Finding the pressure that gives Zr2Ni (I4/mcm) the wanted lattice parameter a

The question is at which pressure the lattice parameter a of Zr2Ni (I4/mcm) reaches 6.487 Å, within 0.004 Å. We answer it with PET-MAD-S 1.6 calculations in UPET. We can only run the calculation at a fixed set of settings, namely 0, 1.5, 3 and 4.5 GPa.

So first we try 0 GPa. That gives 6.513 Å. The value so far is too high. We know that pressure usually shortens the lattice parameters, so the next setting should lie on the side that corrects this. That points to 3 GPa, which gives 6.457 Å. A linear estimate from the last two points puts the target near 1.4 GPa. So we go to 1.5 GPa, the closest available setting, and get 6.487 Å. Since this is within the tolerance of the target value, there is no need for another run.